### HgTe (zinc blende): adjusting thickness of a film with (110) faces to reach a chosen minimum direct gap

At which thickness of a film with (110) faces does the minimum direct gap of HgTe (zinc blende) come to 1.34 eV, within 0.01 eV? We answer this with HSE06 runs in VASP. The structures come from an earlier relaxation with r2SCAN, a different method from the one used here. The only settings we can calculate are 6.9, 9.2, 11.5 and 13.8 Å.

We start at 6.9 Å and get 1.37 eV. The first run sits at an end of the available settings and comes out too high. That leaves settings on one side only. Next is 9.2 Å, which gives 1.34 eV. The value is close enough to 1.34 eV, so the search closes after two runs.